Minimum direct gap of Si2GeN4 (R3m) against biaxial strain in the (11-20) plane, aiming for a target value

This search looks for the biaxial strain in the (11-20) plane giving Si2GeN4 (R3m) a minimum direct gap of 2.486 eV, with a tolerance of 0.030 eV. Each run is an LDA calculation in VASP 6.6.1. For reference, the available settings are 0, +1.2, +2.4 and +3.6 %, and no others.

The first run, at +2.4 %, gives 2.329 eV. The value is below the target. With only one point the direction is unknown, so we try +1.2 %, which gives 2.497 eV. This meets the target of 2.486 eV to within the tolerance, and the search ends. Between the runs, an interpolation puts the exact value of 2.486 eV at about +1.28 %.